## Search among crystals of three elements for a target bulk modulus

Which of 12 crystals of three elements has a bulk modulus of 172.38 GPa, within 6.00 GPa? Candidates are calculated one at a time with PET-OMAD-S in UPET. Earlier calculations provide the mean nearest-neighbour distance for every candidate. The following table collects these values.

```
candidate	structure	mean nearest-neighbour distance (Å)
PdWSi	Cm	2.5221
Pd2SnBi	P-6m2	2.7493
Ca3SbAs	Pmm2	2.9571
YCuO2	R-3m	1.9187
InAlSb2	P3m1	2.7069
Ga2BSb3	P3m1	2.4524
B2SbAs	R3m	2.1156
YScN2	C2	2.2731
SiGe9Sn2	Cm	2.4675
ZrAlC2	P4/mmm	2.2223
Zn5TeSe4	Imm2	2.4566
Zr4As5P3	Pm	2.6587
```

We rely on a trend found in earlier results for crystals of three elements. A larger mean nearest-neighbour distance there mostly comes with a lower bulk modulus. This trend informs which candidate to try.

Starting with ZrAlC2, the result is 194.96 GPa. The value lies above the target. The next choice is YScN2, with a larger mean nearest-neighbour distance of 2.2731 Å. It gives 172.11 GPa. This crystal is the one that was sought. Its value matches the target of 172.38 GPa within the tolerance.